Calculations with r2SCAN in VASP are used to search 12 crystals of space group Cm that contain oxygen for one with a density of 5.89 g/cm³, within 0.09 g/cm³. Only one candidate is calculated at a time.

Values of mean atomic mass, already available for all candidates, are listed here.

| candidate | mean atomic mass (u) |
|---|---|
| Lu2ScNbO7 | 54.5 |
| HfIn4Si2GeO14 | 45.0 |
| Zn2Al3GaO8 | 29.2 |
| HfTiO4 | 48.4 |
| Mg2ZnCd2O5 | 41.9 |
| In2Cd3SnO8 | 58.1 |
| LaLuY2O6 | 58.8 |
| BaSrAs2O6 | 47.1 |
| LaY2Sc3O9 | 39.7 |
| Al2Ga2SiO8 | 26.9 |
| HfAl4Si2GeO14 | 29.1 |
| HfGa4Si2GeO14 | 36.8 |

The selection is guided by earlier results for crystals of space group Cm that contain oxygen, in which a higher mean atomic mass mostly accompanies a higher density.

HfGa4Si2GeO14 is calculated first. The result is 5.33 g/cm³. A value below the target calls for a crystal with a higher mean atomic mass. The choice falls on BaSrAs2O6 (47.1 u), which yields 5.21 g/cm³. Against expectation, BaSrAs2O6 has taken the search further from the target. Thus the mean atomic mass alone does not decide the outcome, and further candidates must be tried. Since the result falls short of the target, the next candidate should have a higher mean atomic mass. In2Cd3SnO8 is chosen (58.1 u), and 6.72 g/cm³ is obtained. The linear estimate from the last two results is a mean atomic mass of about 52.1 u. Since Lu2ScNbO7, at 54.5 u, is the closest candidate remaining, it is calculated next, giving 5.92 g/cm³. This crystal is therefore the one sought, and the search is ended.